For ZnS (P6_3mc), the biaxial strain in the (11-20) plane giving a mean nearest-neighbour distance of 2.3446 Å (within 0.0004 Å) is determined by a series of Stillinger-Weber runs in LAMMPS 22 Jul 2025. Calculations are available for -0.5, 0, +0.5 and +1 % only.

At 0 %, the first run yields 2.3407 Å.
It is known that stretching a crystal usually moves its atoms apart. As the current value is too low, +1 % is run next and gives 2.3444 Å.
This result lies within the tolerance, so no further runs are made.